At what pressure does the lattice parameter c of BN (Fmm2) come to 4.3400 Å, within 0.0009 Å? To find out, calculations were run with rev-vdW-DF2 in VASP. Calculations are available only at the settings 0, 1, 2 and 4 GPa.

The search begins at 0 GPa, where the result is 4.3445 Å. The value so far is too high. Since pressure usually shortens the lattice parameters, the next run used 1 GPa, which gave 4.3395 Å. This is close enough to the target of 4.3400 Å, and the search stops.